# Screening crystals that contain titanium for a chosen formation energy

Out of 15 crystals that contain titanium, we wanted the one whose formation energy is -1.419 eV/atom, give or take 0.100 eV/atom. Each candidate was calculated in turn with PBE, using CP2K 2026.2.

We already have the mean nearest-neighbour distance of each candidate from previous calculations. They are:

```
candidate      structure  mean nearest-neighbour distance (Å)
Ti3V2Ge3        P6_3/mcm                                2.565
Ba4Ti3SnO12          R3m                                2.106
Ca2ZrTiO6         P4/mmm                                2.131
TiO2                C2/m                                1.864
TiTaC                R3m                                2.132
ZrTi3Si4            Pmmm                                2.643
Ti3In           P6_3/mmc                                2.929
TiNbAl3IrRu4        Amm2                                2.588
Ti2NbVSi8           Amm2                                2.493
TiPd3         Cu3Au type                                2.780
TiTaSiGe            Pmmm                                2.604
TiMoSnC             Pmm2                                2.221
Ti5C2N3           I4/mmm                                2.130
HfTi2GeO8           P422                                1.936
TiInN2            P4/mmm                                2.233
```

Earlier results for crystals that contain titanium show that those with a larger mean nearest-neighbour distance mostly have a higher formation energy. That gives a sensible way to choose which candidate to try.

The first candidate is TiMoSnC, and its formation energy comes out at 0.764 eV/atom.

This is more than the target, which points toward a smaller mean nearest-neighbour distance. TiO2, with 1.864 Å, gives -3.051 eV/atom.

The last two results, joined by a straight line, reach the target at a mean nearest-neighbour distance near 2.017 Å. HfTi2GeO8 is the nearest remaining candidate, at 1.936 Å, and comes out at -2.557 eV/atom.

A straight line through the last two results puts the target at a mean nearest-neighbour distance of about 2.102 Å. Of the crystals left, Ba4Ti3SnO12 comes nearest (2.106 Å), and it gives -2.846 eV/atom.

The result for Ba4Ti3SnO12 moved away from the target, against the rule of thumb, so the mean nearest-neighbour distance is not all that counts. The search goes on. Since the value falls short, the next candidate is TiTaC, whose mean nearest-neighbour distance of 2.132 Å is larger. The result is -0.637 eV/atom.

That is too high, so the next candidate should have a smaller mean nearest-neighbour distance: Ti5C2N3, with a mean nearest-neighbour distance of 2.130 Å. It gives -1.463 eV/atom.

That is close enough to -1.419 eV/atom, so the search stops with this crystal.